**Finding a crystal with a set electron affinity among films with (110) faces**

Which of 13 films with (110) faces had an electron affinity of 2.901 eV, within 0.100 eV? We calculated one candidate after another with PBEsol+D3(BJ) in GPAW 26.7.0. The structures had been relaxed beforehand with PBE. The table below lists the band gap of each candidate from earlier calculations.

<table>
<tr><th>candidate</th><th>crystal structure</th><th>film</th><th>band gap (eV)</th></tr>
<tr><td>BaPbCl4(110)</td><td>–</td><td>10 Å, Pb at the surface</td><td>3.49</td></tr>
<tr><td>GaN(110)</td><td>zinc blende</td><td>11.3 Å</td><td>1.44</td></tr>
<tr><td>BaSrCl4(110)</td><td>–</td><td>10 Å, Sr at the surface</td><td>4.53</td></tr>
<tr><td>CdTe(110)</td><td>–</td><td>12 Å, Te at the surface</td><td>1.23</td></tr>
<tr><td>LiCdAs(110)</td><td>half-Heusler</td><td>4.5 Å</td><td>0.98</td></tr>
<tr><td>Hg3TeSe2(110)</td><td>–</td><td>7 Å, Se at the surface</td><td>0.51</td></tr>
<tr><td>Sn(110)</td><td>diamond</td><td>4.7 Å, H-capped</td><td>1.30</td></tr>
<tr><td>BaCl2(110)</td><td>–</td><td>10 Å, Ba at the surface</td><td>4.78</td></tr>
<tr><td>SiS2(110)</td><td>I-42d</td><td>8.0 Å</td><td>2.33</td></tr>
<tr><td>ZnBeSe2(110)</td><td>I-42d</td><td>3.9 Å</td><td>3.30</td></tr>
<tr><td>Cd5Te3S2(110)</td><td>–</td><td>12 Å, S at the surface</td><td>0.81</td></tr>
<tr><td>Hg3TeS2(110)</td><td>–</td><td>7 Å, S at the surface</td><td>0.36</td></tr>
<tr><td>GaAgSe2(110)</td><td>I-42d</td><td>6.4 Å</td><td>1.57</td></tr>
</table>

For films with (110) faces, a larger band gap had mostly come with a smaller electron affinity in earlier results, so the search followed that trend.

The electron affinity of BaCl2(110), the first candidate, was 1.464 eV.

The result was below the target, so ZnBeSe2(110) came next, at a smaller band gap of 3.30 eV. It gave 2.834 eV.

With this result the crystal was identified, and the search was complete.